This entry searches 12 crystals that contain oxygen for one with an effective electron mass of 0.494 mₑ, within 0.040 mₑ. Each candidate is calculated in turn with revPBE in GPAW 26.7.0. The minimum direct gap of each candidate comes from earlier calculations and is collected in the following table.

\begin{tabular}{lrr}
\hline
candidate & structure & minimum direct gap (eV) \\
\hline
MgZrO3 & cubic perovskite & 1.190 \\
SrZrO3 & cubic perovskite & 3.658 \\
PbZrO3 & cubic perovskite & 2.453 \\
Li2TaPO6 & R3 & 3.780 \\
ZrGeO4 & P-4m2 & 0.979 \\
Sr2TiPbO6 & Fm-3m & 1.704 \\
NaCoO2 & R-3m & 0.987 \\
BaZrO3 & cubic perovskite & 3.406 \\
LuAl2GaO6 & R3 & 3.604 \\
CaHfAl2O6 & P4/mmm & 2.871 \\
ScBO3 & R-3c & 4.141 \\
CaZrO3 & cubic perovskite & 3.666 \\
\hline
\end{tabular}

As a guide, earlier results show that crystals that contain oxygen with a larger minimum direct gap mostly have a larger effective electron mass. A first calculation for Li2TaPO6 yields an effective electron mass of 1.100 mₑ. That is too high, so the next candidate has a smaller minimum direct gap: Sr2TiPbO6, with 1.704 eV. It gives 0.378 mₑ. That is below the target. Next comes PbZrO3, with a larger minimum direct gap of 2.453 eV, and it gives 0.283 mₑ. Against the rule of thumb, PbZrO3 ends up further from the target. Clearly the minimum direct gap is not the only thing that matters here, so the search continues. Since the result is below the target, a crystal with a larger minimum direct gap comes next. BaZrO3, at 3.406 eV, gives 0.513 mₑ. So this is the crystal in question, and the search stops after four runs.